Target: a minimum direct gap of 1.790 eV, within 0.030 eV. Candidates: 14 crystals that contain molybdenum. Each is calculated in turn with HSE06@PBE in GPAW. The calculations use structures relaxed beforehand with PBE+D3(BJ). The mean atomic mass of each candidate is already known:

```
candidate          mean atomic mass (u)
WMoTe4 (Cm)                      131.70
W3MoTe2Se6 (Pmm2)                114.71
TaNbMo2O11 (R3m)                  42.78
Mo4TeSe6S (Pm)                    84.77
WMoSe3S (P3m1)                    91.46
WMoTeSe3 (C2/m)                  107.38
WMoSe4 (C2/m)                     99.28
WMoTeS3 (Pmn2_1)                  83.93
Mo2TeSeS2 (P3m1)                  77.10
WMo2Se3S3 (Cm)                    78.76
W3MoSe4S4 (Cm)                    90.97
Mo5Te3Se7 (Cm)                    94.36
WMoTeSe3 (Pmn2_1)                107.38
W3MoSe2S6 (Cm)                    83.15
```

For crystals that contain molybdenum, earlier results indicate that the minimum direct gap is mostly smaller where the mean atomic mass is higher. The search uses this to decide which candidate to try.

First candidate: Mo5Te3Se7, with 1.720 eV.

This is too low. The next candidate is WMoSe3S, whose mean atomic mass is lower, at 91.46 u. It gives 1.811 eV.

That matches 1.790 eV. Search done after two runs.